The aim here is to find which of 8 crystals of space group R3m that contain sulfur has a band gap of 0.868 eV within 0.090 eV, calculating the band gap with LDA in Quantum ESPRESSO for one candidate at a time.

The table below lists the formation energy of each candidate, as known from earlier calculations.

```
candidate  formation energy (eV/atom)
Cd5Te4S                         −0.38
MgZn4PbS6                       −0.87
ZnS                             −0.90
CdHgS2                          −0.45
AgAuSeS                          0.11
CdPbS2                          −0.47
CdHgSeS                         −0.39
Be3CdSe3S                       −0.74
```

For crystals of space group R3m that contain sulfur, previous results indicate that the band gap is mostly smaller when the formation energy is higher, and the search made use of this.

For Be3CdSe3S, the first candidate, the calculated band gap is 2.477 eV. Since the result lies above the target, the next candidate has a higher formation energy. It is CdHgSeS, at −0.39 eV/atom, and it gives 0.000 eV. A linear estimate based on the last two results suggests a formation energy of about −0.51 eV/atom. The nearest remaining candidate is CdPbS2, at −0.47 eV/atom, with a result of 0.981 eV. Drawing a straight line through the last two points gives a formation energy of roughly −0.46 eV/atom for the target, and the nearest remaining candidate, CdHgS2 (−0.45 eV/atom), yields 0.000 eV. No untried candidate lies in the range where the search now points. The results so far, read together with the guiding rule, indicate a formation energy between −0.47 eV/atom and −0.45 eV/atom for the wanted crystal, and every candidate not yet computed lies outside it. The search therefore concludes here, with CdPbS2 at 0.981 eV as the closest result.